The question: which of 15 crystals that contain cadmium has a mean nearest-neighbour distance of 2.6937 Å, within 0.0070 Å? The mean nearest-neighbour distance is calculated with bond-order in LAMMPS 22 Jul 2025, for one candidate at a time.

The known values of mean atomic mass for the candidates are as follows.

```
candidate    structure  mean atomic mass (u)
Cd4Te3Se            Pm                 113.9
ZnCd5Te6          P31m                 116.1
ZnCd2Te3            Cm                 112.2
Zn2CdTe3         I-4m2                 104.3
CdTe       zinc blende                 120.0
Cd8Te5Se3           Pm                 110.9
Zn2CdTe3        C222_1                 104.3
Cd3Te2Se          Imm2                 111.9
Cd6TeSe5            Cm                  99.7
CdTe            P3_121                 120.0
Cd5Te4Se           R3m                 115.1
Cd3TeSe2        P6_3mc                 103.8
Cd4Te3Se            Cc                 113.9
Cd4Te3Se         P-43m                 113.9
ZnCd2Te3          Imm2                 112.2
```

Among crystals that contain cadmium, a higher mean atomic mass mostly goes with a larger mean nearest-neighbour distance. We use this to choose the next candidate.

We begin with Cd4Te3Se (Cc). It gives 2.7122 Å.

This is above the target. Next comes ZnCd2Te3 (Cm), whose mean atomic mass is lower: 112.2 u. It gives 2.6907 Å.

This crystal meets the target of 2.6937 Å. The search is complete.